Which of 11 crystals that contain iron has a maximum instantaneous d-shell moment of 1.62 μB (tolerance 0.10 μB)? Candidates are evaluated sequentially with PBEsol+DMFT in w2dynamics 1.1.5 on the bands of Quantum ESPRESSO 7.5. The calculations used structures relaxed at the r2SCAN level. The calculations assume a paramagnet at 600 K. The maximum lasting d-shell moment of the candidates, known from previous calculations, is listed below.

| candidate | max. lasting moment of a d shell (μB) |
|---|---|
| Fe2NiSe4 (C2/m) | 2.0 |
| Ba2FeF6 (I4/mmm) | 3.9 |
| FeCoRuGe (P3m1) | 2.7 |
| ZrFeCo (Imma) | 1.1 |
| CaFeClO2 (C2/m) | 4.7 |
| Fe2Co3Ge (P-3m1) | 2.6 |
| Fe7Ni (Fm-3m) | 1.8 |
| Fe8Si7Ge (R3) | 0.3 |
| TiFeO3 (R-3) | 3.8 |
| Fe3As (P6_3/mmc) | 1.8 |
| Ca2Fe2BrClO4 (Cm) | 4.7 |

The selection is guided by earlier results for crystals that contain iron: in these, maximum lasting d-shell moment and maximum instantaneous d-shell moment mostly increase together.

1. For Ca2Fe2BrClO4, the first candidate, the calculated maximum instantaneous d-shell moment is 4.74 μB.
2. Since the result is too high, the next candidate has a smaller maximum lasting d-shell moment. Fe8Si7Ge, with 0.3 μB, gives 1.64 μB.

This crystal meets the criterion. The search ends after two runs.